Which of 10 crystals that contain cadmium has a formation energy of −0.5030 eV/atom, within 0.0700 eV/atom? We calculate the formation energy for one candidate at a time, with SevenNet-0 in SevenNet 0.13.0. The table shows the mean nearest-neighbour distance for each candidate. These values come from earlier calculations.

```
candidate       structure  mean nearest-neighbour distance (Å)
Mg2In2CdSiO8           Cm                                 1.95
ZnCdTe2              P3m1                                 2.73
CdSnO3                 Cm                                 2.12
MnCdTe2             I-42d                                 2.78
SmCdPd              P-62m                                 2.93
GdCd2         cubic Laves                                 3.15
SrCdCuPd            F-43m                                 3.03
ZrHfCd2O6          P4/mmm                                 2.22
CdPtSe2             P-3m1                                 2.84
Li2InCd           Heusler                                 2.90
```

Earlier results for crystals that contain cadmium show a pattern. Those with a larger mean nearest-neighbour distance mostly have a higher formation energy. We use this to choose the next candidate.

Our first choice is MnCdTe2. The calculated formation energy is −0.3004 eV/atom.

The result is too high. A crystal with a smaller mean nearest-neighbour distance should help. We choose ZnCdTe2, at 2.73 Å, and get −0.4740 eV/atom.

So this is the crystal we were looking for.